At what pressure does the density of Ba2ZrTiO6 (Fm-3m) reach 6.530 g/cm³, within 0.020 g/cm³? Calculations with PET-MAD-S 1.6 in UPET answer this. Calculations can be run at 0, 2.5, 5, 7.5 and 10 GPa and at no other settings.

First run: 6.349 g/cm³ at 5 GPa. The value so far is too low. It is known that pressure raises the density. The next setting is therefore 10 GPa. It gives 6.516 g/cm³. The search ends here, after two runs. The result is within the tolerance.